The aim is the thickness of a film with (11-20) faces at which ZnCdO2 (P3m1) has an electron affinity of 4.438 eV, within 0.020 eV. Runs with PBEsol0 in the unnamed code are used to find it. All calculations use crystal structures relaxed previously with PBEsol. Runs are available only at 6.7, 10.1, 13.5 and 16.8 Å.

Starting at 16.8 Å gives a value of 4.482 eV. With the extreme setting, the first result was too high. The search therefore continued on the one remaining side with 13.5 Å, which gave 4.434 eV. This meets the target of 4.438 eV within the tolerance, and the search stops after two runs.